This exercise finds the strain along [0001] under uniaxial stress giving AlFe3O6 (R3) a density of 4.771 g/cm³, within 0.006 g/cm³. All runs are SevenNet-l3i5 calculations in SevenNet 0.13.0. The calculations can be set up for the following settings and no others: -1.6, -0.8, 0, +0.8 and +1.6 %.

At -1.6 %, the first calculation yields 4.857 g/cm³. So far the result is too high. We know that stretching a crystal usually lowers its density. This points to -0.8 % as the next setting, which gives 4.819 g/cm³.

The last two runs define a line that meets the target near +0.21 %. Running at 0 %, the nearest setting, gives 4.793 g/cm³. A straight line through the last two runs reaches the target at about +0.68 %. The nearest available setting is +0.8 %, which gives 4.769 g/cm³. This falls within the tolerance. The search is complete after four runs.